The task is to find the pressure at which Y (hcp) has a lattice parameter a of 3.5983 Å, within 0.0100 Å. Calculations with PET-MAD-S 1.6, run in UPET 0.3.1, provide the answer. The available runs cover 0, 2, 4 and 8 GPa and nothing in between.

At 4 GPa, the first calculation yields 3.5662 Å. It is known that pressure usually shortens the lattice parameters. With the current value too low, the search moves to 0 GPa and obtains 3.6747 Å. Drawing a straight line through the last two points puts the target near 2.8 GPa. The closest setting we can use is 2 GPa, and it yields 3.6189 Å. The search ends without a match. The target, 3.5983 Å, falls between the results for 2 GPa and 4 GPa, two adjacent settings, yet both miss it by more than the tolerance. The nearest result is 3.6189 Å, from 2 GPa. Drawing a straight line between the two results puts the target at roughly 2.8 GPa.

For reference, the runs appear below in the sequence in which they were made.

```
pressure (GPa)	a (Å)
4	3.5662
0	3.6747
2	3.6189
```